We search 8 crystals of space group I-4 that contain phosphorus for one whose band gap equals 2.01 eV within 0.07 eV. Each candidate requires a calculation with HSE06, carried out in VASP 6.6.1.

Earlier calculations give the volume per atom for each candidate, as shown below.

```
candidate	volume per atom (Å³)
ZnBeGeSnP4	19.9
Zn2AlPN4	10.4
Zn2GaPN4	10.6
Zn2InPN4	11.6
Cd2SiGeP4	21.8
Cd2SiSnP4	23.3
Ca2SiSnP4	24.1
ZnAgPO4	14.0
```

Since earlier results for crystals of space group I-4 that contain phosphorus show that a larger volume per atom mostly comes with a smaller band gap, the candidates are chosen with this in mind. The calculation for Cd2SiGeP4, the first candidate, yields 2.13 eV. The value is above the target, which points to a larger volume per atom. Accordingly, Cd2SiSnP4 (volume per atom 23.3 Å³) is calculated and gives 2.02 eV. This agrees with the target of 2.01 eV within the tolerance, which identifies the crystal sought after two runs.